I ran PBEsol in VASP to find the pressure at which Mg2ScPO2 (I4/mmm) reaches a lattice parameter c of 10.907 Å. The tolerance was 0.030 Å. I can only run it at 0, 4, 8 and 16 GPa.

At 8 GPa, the first result is 10.628 Å. The current value is too low. The relevant fact here is that pressure usually shortens the lattice parameters. Following it, the next setting is 0 GPa. That run gives 10.912 Å. This is close enough to 10.907 Å. The search ends after two runs.